## Search among crystals of space group I-42m for a target formation energy

The aim was to find which of 10 crystals of space group I-42m had a formation energy of -0.2197 eV/atom, within 0.0400 eV/atom. The formation energy was calculated for one candidate at a time with HSE06 in the unnamed code. The table below gives the known mean atomic mass of every candidate.

| candidate | mean atomic mass (u) |
|---|---|
| CdCu2SnSe4 | 84.26 |
| Ag2HgSiTe4 | 119.35 |
| ZnCu2PbS4 | 65.99 |
| Cu2HgGeTe4 | 113.84 |
| MgCd2HgSe4 | 95.70 |
| Ca2GaAgSe4 | 71.70 |
| CdCu2SnS4 | 60.81 |
| Ga4GeSb2Se | 84.25 |
| AlGaIn2Te4 | 104.59 |
| Mn2AlAgO4 | 38.59 |

For crystals of space group I-42m, earlier results indicated that the formation energy was mostly higher when the mean atomic mass was higher. Candidates were picked on that basis.

Candidate 1, Mn2AlAgO4, gave a formation energy of -1.9144 eV/atom. Below target, so the search moved to a higher mean atomic mass: Ag2HgSiTe4 (119.35 u) gave -0.2033 eV/atom. This crystal met the target, so the search stopped here.